Question: which pressure gives B2PN (P3m1) a lattice parameter c of 19.1847 Å, within 0.0600 Å? It is answered by runs with GFN1-xTB in tblite. Only the following settings are available: 0, 1.5, 3 and 6 GPa.

At 3 GPa, the first run gives 18.3925 Å.

Next step: 0 GPa, chosen because the value is too low and pressure usually shortens the lattice parameters. This run gives 19.2263 Å.

Here the result meets the target of 19.1847 Å within the tolerance, and the search is finished.